Here we have 11 crystals that contain tin, and we want the one whose minimum direct gap is 0.79 eV, within 0.10 eV. We'll compute minimum direct gap candidate by candidate with r2SCAN in VASP 6.6.1. From earlier calculations we already know the volume per atom for every candidate. The table lists them.

```
candidate   structure  volume per atom (Å³)
TiSnBr6         Fm-3m                 40.01
TiSn2O6            C2                 12.79
SnO2         P4_2/nmc                 11.44
Sn2Se3S          R-3m                 26.34
GaSnBO4          Pnma                 12.13
SrHf2SnO6      P4/mmm                 13.83
KSnI2Br          Amm2                 46.27
Ge4SnTe4Se         Cm                 28.12
TaInSn2O6       Fm-3m                 13.72
BaSrZrSnO6      F-43m                 14.18
NaSn2BiO6        P4mm                 13.50
```

For crystals that contain tin, a larger volume per atom has mostly gone with a smaller minimum direct gap in earlier results, so that's a useful guide here.

Starting with TiSnBr6, the result is 1.51 eV. The value being too high, the search turns to KSnI2Br, which has a larger volume per atom (46.27 Å³). Its calculated value is 0.73 eV. This one meets the target of 0.79 eV within the tolerance, which makes it the crystal we were after.